Targeting a specified mean nearest-neighbour distance in MgZnSe2 (R3m) through control of pressure

The question addressed is which pressure brings the mean nearest-neighbour distance of MgZnSe2 (R3m) to 2.4407 Å, within 0.0030 Å. Answers are obtained from PBEsol calculations carried out in SIESTA. Within this study, a crystal can be evaluated at 0, 1.5, 3, 4.5 and 6 GPa only.

The first run, at 0 GPa, gives 2.4945 Å. So far the value is too high. It is known that pressure usually brings the atoms closer together. The search therefore moves to 1.5 GPa, and the result is 2.4750 Å. A linear estimate from the last two runs places the target near 4.1 GPa. The closest setting available is 4.5 GPa, which yields 2.4414 Å. With this result inside the tolerance, the search is complete after three runs.